Finding the pressure that gives AgInTe2 (I-42d) a chosen minimum direct gap

The aim here is to find the pressure that gives AgInTe2 (I-42d) a minimum direct gap of 0.725 eV, within 0.006 eV. All runs use GLLB-SC, in GPAW 26.7.0. All structures had first been relaxed with HSE06. The available runs are limited to 0, 0.5, 1, 1.5 and 2 GPa.

The search starts at 1.5 GPa. This gives 0.754 eV. This is above the target. A second run, at 0.5 GPa, is needed to find the direction. It gives 0.692 eV. A straight line through the last two points crosses the target at about 1.03 GPa. The run at 1 GPa, the nearest setting, gives 0.724 eV. That is within the tolerance, so no further run is needed.